**A target mean nearest-neighbour distance among crystals of space group P-6m2**

We look for a mean nearest-neighbour distance of 2.3951 Å, to within 0.0200 Å, among 12 crystals of space group P-6m2, calculating the candidates one by one with MACE-MPA-0 in MACE. The mean atomic mass of each candidate is already known and is listed below.

| candidate | mean atomic mass (u) |
|---|---|
| InCu4Ag | 79.48 |
| Al3WN4 | 40.10 |
| Ti4Al2CN | 33.93 |
| AgAu2Sn | 155.13 |
| Ca3TaAs2C | 66.15 |
| LiScS2 | 29.00 |
| Co2Ni2SiGe | 55.99 |
| Zr4GaIn | 91.57 |
| Al2Ga2Fe7 | 53.12 |
| La2Be3As4 | 67.17 |
| Mn6PtIr | 89.62 |
| LuY3Zr4Hf8 | 139.66 |

Earlier results for crystals of space group P-6m2 show that those with a higher mean atomic mass mostly have a larger mean nearest-neighbour distance, and we use this to guide the choice. Our first choice is Ti4Al2CN. Its mean nearest-neighbour distance is 2.2802 Å. Since this falls short, the next candidate should have a higher mean atomic mass. We take Al2Ga2Fe7, with 53.12 u, and get 2.4045 Å. Its value matches the target of 2.3951 Å within the tolerance, so this is the crystal the search was meant to find.